**Selection from crystals of space group P2_1/c by Young's modulus**

Which of 15 crystals of space group P2_1/c has a Young's modulus of 149.89 GPa, within 8.00 GPa? The Young's modulus is calculated for one candidate at a time with PET-OMat-S in UPET 0.3.1.

The volume per atom of each candidate is known from previous calculations:

| candidate | volume per atom (Å³) |
|---|---|
| VWO4 | 11.521 |
| CoAgAs4 | 17.992 |
| ZnCuS4 | 17.168 |
| MnTeSe | 19.030 |
| HfO2 | 11.672 |
| NbMoO4 | 11.429 |
| HfSnS4 | 22.927 |
| TaVO4 | 11.580 |
| CoPdGe2 | 14.844 |
| Al9Pt2 | 16.730 |
| HfVO4 | 11.495 |
| ZrO2 | 12.038 |
| SrGa2As2 | 25.054 |
| Cu2BiS3 | 22.106 |
| TiO2 | 9.974 |

In earlier results for crystals of space group P2_1/c, the Young's modulus is mostly lower when the volume per atom is larger. This is used to choose the next candidate.

Starting with HfO2 gives a Young's modulus of 253.66 GPa.

The result exceeds the target. Next is a crystal with a larger volume per atom, CoAgAs4 (17.992 Å³), which gives 111.25 GPa.

Joining the last two results by a straight line, the target corresponds to a volume per atom near 16.277 Å³. Next is Al9Pt2, at 16.730 Å³, giving 121.18 GPa.

The straight line through the last two results reaches the target at a volume per atom of about 13.081 Å³, and ZrO2 (12.038 Å³) is closest among those left. It gives 214.42 GPa.

Linear estimate: volume per atom about 15.285 Å³. Nearest remaining candidate: CoPdGe2, at 14.844 Å³. Result: 153.34 GPa.

This is the crystal sought, and the search ends.